We searched for the biaxial strain in the (010) plane that brings the volume per atom of Mo2TeSe3 (Pmm2) to 20.800 Å³ within 0.030 Å³, calculating each setting with MACE-MPA-0+D3(BJ) in MACE 0.3.16. Calculations are available only at -2.25, -1.5, -0.75 and 0 %, so the answer is limited to these settings.

A first calculation at 0 % yields 21.437 Å³. Given that stretching a crystal usually gives it more volume, a value that is too high points toward -1.5 %, and the run there gave 21.004 Å³. The last two runs, joined by a straight line, suggest roughly -2.21 %, and the nearest setting we could use, -2.25 %, yields 20.782 Å³. That is close enough to the target, 20.800 Å³, and the search stops here after three runs.

A complete list of these runs, in the order in which they were made, is given in the table that follows.

```
strain (%)  volume per atom (Å³)
0                         21.437
-1.5                      21.004
-2.25                     20.782
```